The aim was to find the biaxial strain in the (010) plane that brings the strain normal to the plane of W3MoSi8 (C2/m) to -1.1 %, within 0.1 %. The calculations used PET-OMat-S in UPET. Runs can be performed at -3, -1.5, +1.5 and +3 %, and at no other setting.

A first calculation at -3 % yielded 1.2 %. So far the result is too high. It is known that a crystal that is stretched in a plane usually gets thinner across it. The search therefore moves to -1.5 %. There the value is 0.6 %.

A linear estimate from the last two runs places the target near +2.8 %. We used the nearest available setting, +3 %, and obtained -1.1 %. This meets the tolerance. In total, the search required three runs.